Which of the crystals of space group Cmcm comes closest to the target volume per atom

We have been working through 11 crystals of space group Cmcm to find one with a volume per atom of 14.8 Å³, within 0.6 Å³, by calculating the volume per atom of each candidate in turn with PBE in the unnamed code. The following table lists the candidates together with their mean atomic mass, known in advance.

| candidate | mean atomic mass (u) |
|---|---|
| TiC2 | 24.0 |
| GaAs | 72.3 |
| Ga | 69.7 |
| SbS2 | 62.0 |
| As | 74.9 |
| Zn | 65.4 |
| Nb2WSe5 | 95.6 |
| Fe | 55.8 |
| RuAs3 | 81.5 |
| SiC | 20.0 |
| Ga2Sb | 87.1 |

For crystals of space group Cmcm, previous results indicate that the volume per atom tends to be larger where the mean atomic mass is higher, and the choice of the next candidate followed this trend. The first candidate was Fe, whose volume per atom came out as 11.9 Å³. With the value below the target, we moved to Zn, whose mean atomic mass of 65.4 u is higher, and found 15.2 Å³. That matches the target of 14.8 Å³, and the search was complete.